In this exercise, the strain along [110] under uniaxial stress is varied until the mean nearest-neighbour distance of LiPb (CsCl type) lies within 0.003 Å of 2.993 Å. The mean nearest-neighbour distance is calculated with PBEsol in VASP. You may choose from -3.6, -2.4, -1.2 and 0 %, and no other settings are possible.

Starting at 0 %, the result is 3.035 Å. So far the result is too high, and it is known that stretching a crystal usually moves its atoms apart. The search therefore continues with -1.2 % and obtains 3.015 Å. The last two runs, joined by a straight line, point to about -2.5 %. At -2.4 %, the nearest setting available, the result is 2.993 Å. With this, the result is within the tolerance and we stop after three runs.